We want to know at which share of Si replaced by Ge the refractive index of Si3SnO8 (C2) comes to 1.627, allowing 0.010 either way. PBEsol calculations in the unnamed plane-wave code will tell us. You can only run the calculation at the following settings: 0, 33.3, 66.7 and 100 %.

The first run, at 100 %, gives 1.785.

Our first run sat at the end of the range of settings, and its value came out too high. Only settings on one side remain, so we try 66.7 % next, which gives 1.722.

We are closer now, but still short of the target. Going further to 0 % gives 1.594.

Since the results at 0 % and 66.7 % bracket the target, we try 33.3 %, which lies between them, and get 1.656.

No setting reaches the target. The neighbouring settings 0 % and 33.3 % give results on either side of 1.627, but neither is within the tolerance. The closest is 33.3 %, with 1.656. A straight line between the two results reaches 1.627 at about 18 %.

The table gives the complete set of runs described above, from first to last.

```
share replaced (%)  long-wavelength refractive index
100                                            1.785
66.7                                           1.722
0                                              1.594
33.3                                           1.656
```